# Determination of the biaxial strain in the (0001) plane that yields a target mean nearest-neighbour distance in Cr3FeSi4 (R3)

The aim is to identify the biaxial strain in the (0001) plane for which Cr3FeSi4 (R3) exhibits a mean nearest-neighbour distance of 2.332 Å within 0.002 Å. The calculations employ MACE-MPA-0 as implemented in MACE. The set of settings at which runs were possible comprises 0, +1.2, +2.4 and +3.6 % and no others.

The first run, at +3.6 %, gives 2.347 Å.

The value obtained so far is too high. Since stretching a crystal usually moves its atoms apart, the next run used +2.4 %, which gave 2.333 Å.

The result agrees with the target of 2.332 Å within the tolerance, which concludes the search.